# Picking from crystals with the Heusler structure that contain silver by minimum optical phonon frequency

Which of these 11 crystals with the Heusler structure that contain silver reaches a minimum optical phonon frequency of 130.04 cm⁻¹ within 3.00 cm⁻¹? Running them in turn with PET-OMat-S in UPET.

Mean nearest-neighbour distance of the candidates, from earlier calculations:

| candidate | mean nearest-neighbour distance (Å) |
|---|---|
| MnAg2Sn | 2.8962 |
| AgPd2Ru | 2.7462 |
| TaCo2Ag | 2.6130 |
| Ba2AgSb | 3.6333 |
| LaMgAg2 | 3.1435 |
| NiAg2Sn | 2.8237 |
| TiGa2Ag | 2.7927 |
| Al2NiAg | 2.6372 |
| MgZn2Ag | 2.7870 |
| CuAgAu2 | 2.7793 |
| CoCuAg2 | 2.6749 |

Earlier results on crystals with the Heusler structure that contain silver: as the mean nearest-neighbour distance rises, the minimum optical phonon frequency mostly falls. A larger mean nearest-neighbour distance usually means a lower minimum optical phonon frequency. This guides which candidate to try.

Began with MgZn2Ag, which gives 110.73 cm⁻¹. This is below the target, so a crystal with a smaller mean nearest-neighbour distance is next: TaCo2Ag, with 2.6130 Å. It gives 150.41 cm⁻¹. Linear estimate: mean nearest-neighbour distance near 2.7023 Å. Nearest remaining candidate is CoCuAg2, at 2.6749 Å. Got 130.54 cm⁻¹. This is the crystal we were looking for. The search ends.